## Which of the films with (100) faces has the wanted ionisation energy?

The question here is which of 9 films with (100) faces reaches an ionisation energy of 4.97 eV, give or take 0.08 eV. We calculated the ionisation energy one candidate at a time, using r2SCAN in the unnamed plane-wave code. The structures we used were relaxed beforehand with a different method, PBE. Here are the band gaps of all the candidates, as found in earlier calculations.

```
candidate       crystal structure             film  band gap (eV)
GaIn2As2N(100)               Imm2            3.9 Å          1.795
TiWO5(100)                 Pmn2_1            5.7 Å          2.201
SrTiO3(100)                I4/mcm           11.1 Å          2.894
Ge4Sn(100)                   C2/m  6.1 Å, H-capped          1.338
Sr4As2O(100)               I4/mmm            4.9 Å          0.947
GaIn4Bi5(100)               I-4m2            4.8 Å          0.703
Si2GeC(100)                Pmn2_1            8.4 Å          0.487
SiGe2Pb(100)               Pmn2_1            8.4 Å          0.283
In5AsP4(100)                 Imm2            4.2 Å          2.056
```

Our choice was guided by earlier results for films with (100) faces, where those with a larger band gap mostly also have a higher ionisation energy. For GaIn2As2N(100), our first candidate, we get an ionisation energy of 5.54 eV. This is too high, so next we tried a crystal with a smaller band gap: Sr4As2O(100), whose band gap is 0.947 eV. It gives 2.75 eV. Drawing a straight line through the two latest results, we expect the target near a band gap of 1.622 eV. The closest remaining candidate is Ge4Sn(100) at 1.338 eV, which gives 4.95 eV. This matches 4.97 eV within the tolerance, so the search is over.